**Search for the pressure at which TiTaPd2Si4 (Pm) reaches a target lattice parameter b**

The pressure at which the lattice parameter b of TiTaPd2Si4 (Pm) equals 3.631 Å within 0.003 Å is sought. Calculations are carried out with PBE in the unnamed code. No setting other than 0, 2.5, 5 and 10 GPa can be used in a run.

The search is started at 10 GPa, where 3.702 Å is found.
The first run was made at the extreme setting of the range, and the value obtained there was too high. Only settings on one side remain, so 2.5 GPa is run next. It gives 3.642 Å.
A linear estimate places the target at about 1.1 GPa. Since 0 GPa is the nearest setting available, the next run is made there, with a result of 3.632 Å.
The target is thereby met within the tolerance, so no further runs are made.